Target for this search: a band gap of 3.92 eV, within 0.30 eV, among 14 crystals that contain lutetium. Candidates are calculated in turn with WC in SIESTA.

Earlier calculations already provide mean nearest-neighbour distance for all candidates, summarised in this table.

| candidate | structure | mean nearest-neighbour distance (Å) |
|---|---|---|
| Lu2In3Sn3 | Pmm2 | 3.1849 |
| LuYN2 | P-3m1 | 2.3915 |
| LuCuS2 | P3m1 | 2.3680 |
| Li2LuYF8 | I-4 | 1.9648 |
| Lu2Ga3In3 | Pmm2 | 2.9850 |
| LuBSe3 | R-3c | 2.1295 |
| LuSiO | R-3m | 2.2626 |
| LuTaO4 | C2/c | 1.9581 |
| LuF3 | ReO3 type | 2.1327 |
| LuAg | CsCl type | 3.0278 |
| LuScBiSb | R3m | 2.9620 |
| LuSc2N3 | Immm | 2.2517 |
| Cs2LiLuCl6 | R-3m | 2.7692 |
| LaLu2ScO6 | P3m1 | 2.2148 |

Guiding the choice is a rule from earlier results for crystals that contain lutetium: as mean nearest-neighbour distance rises, band gap mostly falls. A first calculation on LuCuS2 yields 1.25 eV. The value lies below the target. A candidate with a smaller mean nearest-neighbour distance is needed. LuTaO4, at 1.9581 Å, gives 3.91 eV. Being within the tolerance, this crystal concludes the search.